Finding a crystal of the desired density among crystals that contain vanadium

We looked for a crystal with a density of 8.577 g/cm³, within 0.300 g/cm³, among 11 crystals that contain vanadium. Each candidate was calculated in turn with PBEsol in VASP. The values of the mean atomic mass, known in advance for each candidate, are collected below.

```
candidate          mean atomic mass (u)
Ba2VInO6 (P4/mmm)                    54
HfVCN (R3m)                          64
NbVAg6O8 (C2)                        57
V6HgGe (Pm-3)                        72
VW (CsCl type)                      117
VWN2 (Imm2)                          66
TiNb2VO8 (C2/m)                      34
VSi5SnC5 (Cm)                        31
ZrTi2VSi4 (Pmm2)                     44
TiVC2 (R-3m)                         31
V2WMo (Heusler)                      95
```

Previous results had indicated that, among crystals that contain vanadium, a higher mean atomic mass usually meant a higher density, and candidates were chosen with this in view. The first crystal calculated was Ba2VInO6. Its density came out at 6.636 g/cm³. The value lay below the target. The next candidate therefore had a higher mean atomic mass: V6HgGe, with 72 u, which gave 8.700 g/cm³. This result met the target of 8.577 g/cm³ within the tolerance, so the crystal sought had been identified after two runs.